### Search among crystals that contain fluorine for a crystal with a prescribed electronic permittivity

Among 13 crystals that contain fluorine, one with an electronic permittivity of 2.64, within 0.03, was sought. The electronic permittivity was calculated for one candidate at a time with VASP at the PBEsol level.

The candidates are listed below together with their band gap, taken from earlier calculations.

```
candidate           band gap (eV)
InF3 (R-3c)                 4.144
NaIO2F2 (Cmcm)              4.167
KAsF6 (R-3)                 5.104
CsAlF4 (P4/mmm)             7.083
Cs2TiF6 (P-3m1)             4.994
NaSrCO3F (P-6m2)            3.553
LiF (wurtzite)              7.589
LiSbF6 (R-3)                5.008
K2MgH2F2 (I4/mmm)           4.543
ZnCdF4 (Cmmm)               2.827
LuYF6 (Fm-3m)               6.421
Al2TlAgF8 (I4/mmm)          2.953
Mg4H5F3 (Imm2)              4.177
```

The selection is guided by earlier results for crystals that contain fluorine, in which a larger band gap mostly went with a lower electronic permittivity. The first candidate was InF3, for which an electronic permittivity of 2.34 was obtained. Since the last result was too low, a candidate with a smaller band gap was taken. For ZnCdF4 (2.827 eV), 2.62 was obtained. The target of 2.64 is thus met within the tolerance, and the search is concluded after two runs.